Finding the strain along [1-100] under uniaxial stress at which Ga2TeSe (P-3m1) has the required minimum direct gap

This section looks for the strain along [1-100] under uniaxial stress at which the minimum direct gap of Ga2TeSe (P-3m1) is 1.87 eV, within 0.01 eV. All runs use PBE0 in VASP 6.6.1. PBE+D3(BJ) was used beforehand to relax the crystal structures. The accessible settings are limited to -1.5, -0.75, 0, +0.75 and +1.5 %, and no intermediate values can be run.

At 0 %, the first run gives 1.81 eV. A second run at +0.75 % is needed, as the value is too low and one point does not show the direction. It gives 1.75 eV.

The last two runs, joined by a straight line, put the target near -0.75 %. -0.75 % is the closest available setting and gives 1.87 eV. The search is complete, since this value is within the tolerance.